Which of 10 crystals that contain iron has a density of 6.73 g/cm³, within 0.10 g/cm³? We calculated the density with PET-OMat-S in UPET, one candidate at a time. For all candidates, the mean atomic mass is known in advance, as listed below.

```
candidate,mean atomic mass (u)
YFe2B2 (I4/mmm),44.4
CrFeOs2Sb6As2 (Cm),114.1
V6FeNi (Pm-3),52.5
Fe2Co2Ni (I4mm),57.6
VFeRu2 (Heusler),77.2
Fe2Co4GePb (P4/mmm),78.4
FeGe (P2_13),64.2
Fe4Co3Pd (Im-3m),63.3
La2AlFeO6 (Fm-3m),45.7
MnFeNi3Cu3 (P-4m2),59.7
```

Among crystals that contain iron, a higher mean atomic mass has mostly been found together with a higher density in earlier results, and the selection of candidates was guided accordingly.

The search started with V6FeNi, whose density comes out as 6.92 g/cm³. To lower the result, we selected a crystal with a lower mean atomic mass: La2AlFeO6, at 45.7 u. Its calculation yields 6.76 g/cm³. The result lies within the tolerance, and this crystal is therefore the one sought.